## Adjusting biaxial strain in the (100) plane to reach a target density for WMoTe2S2 (Cm)

The task is to find the biaxial strain in the (100) plane at which WMoTe2S2 (Cm) has a density of 7.407 g/cm³, to within 0.010 g/cm³. I use r2SCAN+D3(BJ) in GPAW for the runs. The workflow only runs at a fixed set of settings, so I can choose among -0.75, 0, +0.75 and +1.5 % and no other values.

The run at 0 % comes first and gives 7.505 g/cm³. The value so far is too high. Since stretching a crystal usually lowers its density, I moved to +1.5 %, which gave 7.362 g/cm³. Drawing a straight line through the last two points, I expect the target at about +1.03 %. The run at +0.75 %, the nearest setting, gives 7.433 g/cm³. Neither +0.75 % nor +1.5 % is close enough, although the target of 7.407 g/cm³ lies between their results and no setting sits between them. The better of the two is +0.75 % at 7.433 g/cm³. Drawing a straight line between the two results, I estimate about +1.02 %.